There are 13 crystals of three elements to choose from. We want one with a transverse speed of sound of 2.847 km/s, give or take 0.090 km/s. We calculate one candidate at a time with PBE in the unnamed code. Earlier calculations give the mean nearest-neighbour distance for each candidate. They are listed in the table below.

| candidate | mean nearest-neighbour distance (Å) |
|---|---|
| Nb3CN2 (C2/m) | 2.194 |
| MgZnSe2 (P3m1) | 2.511 |
| ZnAl2Se4 (I-4) | 2.434 |
| GaInS3 (R-3) | 2.472 |
| Si3GeO8 (P2/m) | 1.802 |
| Mg2SnO4 (Imma) | 2.041 |
| Ge3Sn3N8 (R3) | 1.911 |
| SiSn3C4 (P-43m) | 2.034 |
| Al3GaS6 (R3) | 2.396 |
| MgZnTe2 (P4/mmm) | 2.935 |
| RuMoN2 (R-3m) | 2.151 |
| Al2AsP (Cm) | 2.409 |
| YTlO3 (R32) | 2.245 |

For crystals of three elements, earlier results show that the mean nearest-neighbour distance and the transverse speed of sound mostly move in opposite ways. So a larger mean nearest-neighbour distance points to a lower transverse speed of sound. I chose candidates with this in mind.

First we calculate Mg2SnO4. It gives 3.835 km/s. This is too high. So we pick a crystal with a larger mean nearest-neighbour distance: YTlO3, with 2.245 Å. It gives 2.251 km/s. We draw a straight line through the last two results. It meets the target at a mean nearest-neighbour distance of about 2.168 Å. The nearest remaining crystal is RuMoN2 (2.151 Å). Its result is 2.850 km/s. This is within the tolerance of the target. So this is the crystal we were looking for.